# Minimum direct gap across crystals that contain magnesium: locating a match

Which of 13 crystals that contain magnesium has a minimum direct gap of 1.75 eV, within 0.10 eV? Candidates are calculated one by one with MS2 in GPAW 26.7.0. The mean nearest-neighbour distance of every candidate is known from earlier calculations and listed below.

```
candidate                 mean nearest-neighbour distance (Å)
Mg4TeSeS2 (Cm)                                          2.512
MgIn2S4 (spinel)                                        2.510
MgH2 (rutile)                                           1.923
MgZnSeS (P3m1)                                          2.430
LiMgAs (half-Heusler)                                   2.666
KMgF3 (cubic perovskite)                                2.163
CaMgAsI (Pmm2)                                          2.737
MgO (rock salt)                                         2.106
Mg2Ge (antifluorite)                                    2.759
MgZnSe2 (P3m1)                                          2.481
MgSiAs2 (I-42d)                                         2.425
CaMgAsCl (Pmm2)                                         2.641
Mg2C (antifluorite)                                     2.343
```

Earlier results for crystals that contain magnesium show that a larger mean nearest-neighbour distance mostly goes with a smaller minimum direct gap. This guides the choice.

LiMgAs comes first, with a minimum direct gap of 2.36 eV. To bring the value down, the next candidate has a larger mean nearest-neighbour distance: CaMgAsI (2.737 Å). It returns 1.74 eV. That matches 1.75 eV within the tolerance, so this is the crystal.